Among 11 crystals of space group P3m1 that contain sulfur, we search for one with a band gap of 2.129 eV, within 0.080 eV. Candidates are calculated one at a time with PBE0@PBE in GPAW. The calculations use structures relaxed with r2SCAN.

Known values of the mean atomic mass for the candidates:

```
candidate,mean atomic mass (u)
Cd5Hg3SeS7,91.7
MgCdHgS3,72.2
Zn3HgS4,65.6
Cd4SeS3,78.1
Cd3Se2S,87.9
Mg5HgS6,42.9
Cd3HgS4,83.3
Cd5HgS6,79.6
Cd2HgS3,86.9
ZnS,48.7
Mg3Se2S,43.8
```

Among crystals of space group P3m1 that contain sulfur, a higher mean atomic mass has mostly gone with a smaller band gap in earlier results. The search uses this as a guide.

First, Cd5Hg3SeS7 is calculated: 1.596 eV. This is too low, so a crystal with a lower mean atomic mass is next: Cd5HgS6, at 79.6 u. It gives 2.260 eV. A linear estimate from the last two results gives a mean atomic mass of about 82.0 u. The closest remaining candidate, Cd3HgS4 at 83.3 u, yields 2.179 eV. This crystal satisfies the target within tolerance and is the one sought.